Which strain along the line at right angles to a shortest lattice vector under uniaxial stress brings the minimum direct gap of GaSe (single layer) to 1.91 eV, give or take 0.02 eV? The answer comes from PBE calculations in FLEUR. No values are stored for settings other than -3, -1.5, 0, +1.5 and +3 %.

The search opens with a run at -1.5 %, which gives 2.04 eV. Too high so far. A single point cannot tell which way the value moves, so another run is made at -3 %, giving 2.14 eV. A linear estimate from the previous two runs gives about +0.5 %. Next comes 0 %, the nearest available setting, with 1.91 eV. With the target of 1.91 eV met within the tolerance, the search ends.

All runs from the description above are collected here in the order of execution.

| strain (%) | minimum direct gap (eV) |
|---|---|
| -1.5 | 2.04 |
| -3 | 2.14 |
| 0 | 1.91 |